**Search over biaxial strain in the (010) plane for a target in-plane stress in AlGaInN3 (Cm)**

The search described below seeks the biaxial strain in the (010) plane at which AlGaInN3 (Cm) has an in-plane stress of 3.9 GPa, within 0.8 GPa, with every run done with PET-OMat-S in UPET. Runs are available at -2.4, -1.2, +1.2 and +2.4 % and at no other settings, which means the setting in question can only be one of these.

At +2.4 %, the first value obtained is 7.4 GPa. It is known that more stretching needs more tensile stress. With the current value too high, this pointed the search toward -1.2 %, and the run there gave -3.8 GPa. Drawing a straight line through the two most recent points puts the target at roughly +1.3 %, and the run at +1.2 %, the nearest available setting, yields 3.9 GPa. That is close enough to 3.9 GPa to fall within the tolerance, and no further runs were needed.

Each run mentioned above appears in the table that follows, listed in the sequence in which it was made.

\begin{tabular}{lr}
\hline
strain (\%) & in-plane stress (GPa) \\
\hline
2.4 & 7.4 \\
-1.2 & -3.8 \\
1.2 & 3.9 \\
\hline
\end{tabular}